## How the biaxial strain in the (0001) plane was adjusted to set the density of Si3SnO8 (P3)

Our goal was a density of 2.419 g/cm³, within 0.010 g/cm³, for Si3SnO8 (P3). The question was which biaxial strain in the (0001) plane gave this, and we found out by calculation with rigid-ion Morse in LAMMPS. We could only run calculations at -3, -1.5, 0, +1.5 and +3 %, so we limited the search to these settings.

Our first run was at 0 %. It gave 2.477 g/cm³. We were too high at this stage. Since stretching a crystal usually lowers its density, we moved to +1.5 %, on the side that should correct this. That run gave 2.421 g/cm³. The value lay within the tolerance, and the search was complete after two runs.